# Searching indium vacancies for a target defect formation energy

Target: a defect formation energy of 5.0 eV, within 0.1 eV. Candidates: 11 indium vacancies. Method: MACE-MPA-0+D3(BJ) in MACE, one crystal per run. From earlier calculations, the outward shift of the neighbours of each candidate is already known:

```
candidate    crystal structure                                      defect  mean outward shift of neighbours (Å)
GaInCu2O4                P-3m1                In vacancy, cell of 31 atoms                                 0.086
Al2GaInO6                   R3                In vacancy, cell of 39 atoms                                 0.057
GaIn2As3                 I-4m2                In vacancy, cell of 29 atoms                                -0.390
GaIn3Se4                  P3m1  In vacancy (site 2 of 3), cell of 31 atoms                                -0.413
InS                      P-6m2  In vacancy (site 1 of 2), cell of 31 atoms                                -0.364
AlGaIn2P4                  I-4  In vacancy (site 1 of 2), cell of 31 atoms                                -0.240
AlGaInN3                  Imm2                In vacancy, cell of 29 atoms                                 0.032
GaInAs2                  P-4m2  In vacancy (site 2 of 2), cell of 23 atoms                                -0.457
AlInSbP                    R3m                In vacancy, cell of 27 atoms                                -0.219
GaInN2                    P3m1                In vacancy, cell of 35 atoms                                -0.023
Al3In2Sb3P2                R3m  In vacancy (next to 4 P), cell of 29 atoms                                -0.127
```

Earlier results for indium vacancies show that those with a larger outward shift of the neighbours mostly have a higher defect formation energy. We use this to guide the choice of the next candidate.

1. The calculation for the In vacancy in Al3In2Sb3P2, our first candidate, returns 3.3 eV.
2. To bring the value up toward the target, we try a larger outward shift of the neighbours. The In vacancy in Al2GaInO6, at 0.057 Å, gives 7.7 eV.
3. A straight line through the last two results suggests an outward shift of the neighbours near -0.056 Å. The In vacancy in GaInN2, at -0.023 Å, is the nearest remaining candidate and yields 5.0 eV.

This crystal falls within the tolerance of the target, so the search ends with it.